Using PBEsol in VASP, we look for the biaxial strain in the (0001) plane at which FeNi3 (R-3m) has an in-plane stress of 7.91 GPa, give or take 0.90 GPa. Runs are limited to -2, -1, +1 and +2 %, and no other setting can be chosen.

We start at -2 % and obtain -9.63 GPa. The current value is too low. Since more stretching needs more tensile stress, the next setting has to lie on the side that corrects this, which is +1 %. It gives 4.46 GPa.

The linear estimate from the last two runs is about +1.7 %, so the next run is at +2 %, the nearest available setting. It gives 8.39 GPa. With that, the target is reached within the tolerance and the workflow stops.